## The ionisation energy of films that contain cadmium: a screening for a specified value

From a set of 9 films that contain cadmium, a crystal with an ionisation energy of 8.41 eV, within 0.09 eV, is to be found. For this, HSE06 calculations in the unnamed code are carried out on one candidate after another. The crystal structures had been relaxed with PBEsol beforehand.

Values of the band gap from earlier calculations are available for all candidates and are collected below.

```
candidate           crystal structure                     film  band gap (eV)
K2ZnCdBi2(11-20)                P-6m2                    7.2 Å          0.770
CdO(10-10)                   wurtzite                   15.7 Å          1.175
MgZnCdP2(11-20)                     –   8 Å, Cd at the surface          1.013
Cd2H2BrClO2(11-20)               P3m1                    3.7 Å          4.811
CdPbSeS(11-20)                    R3m                    4.2 Å          2.509
Cd3HgGe4N8(010)                     –  14 Å, Hg at the surface          2.088
CdGeN2(010)                         –  14 Å, Cd at the surface          2.185
SrCdSnH2(11-20)                  P3m1                    9.5 Å          0.928
ZnCd3Ge4N8(010)                     –  14 Å, Zn at the surface          2.245
```

In earlier results for films that contain cadmium, the ionisation energies and band gaps mostly rise together: a larger band gap goes with a higher ionisation energy. The search draws on this. The first crystal taken up is CdGeN2(010), and its ionisation energy is found to be 6.47 eV. To bring the result up, a candidate with a larger band gap is needed. The next calculation is for Cd2H2BrClO2(11-20), with a band gap of 4.811 eV, and gives 8.35 eV. This satisfies the tolerance, so the crystal is the one sought. The search required two runs in total.